Search over biaxial strain in the (0001) plane for a set mean nearest-neighbour distance in Nb6C5N (P-31m)

Calculations with PET-OMAD-S, run in UPET 0.3.1, are used to find the biaxial strain in the (0001) plane at which Nb6C5N (P-31m) has a mean nearest-neighbour distance of 2.204 Å to within 0.001 Å. Only the following settings can be calculated: -1.5, -1, -0.5 and 0 %.

The search starts at −1.5 %, which gives 2.199 Å.
So far the value is too low. It is known that stretching a crystal usually moves its atoms apart. Accordingly, −0.5 % is tried next and gives 2.209 Å.
A straight line through the last two runs reaches the target at about −1.00 %. The nearest available setting is −1 %, which gives 2.204 Å.
With 2.204 Å at −1 %, the target of 2.204 Å is reached after three runs.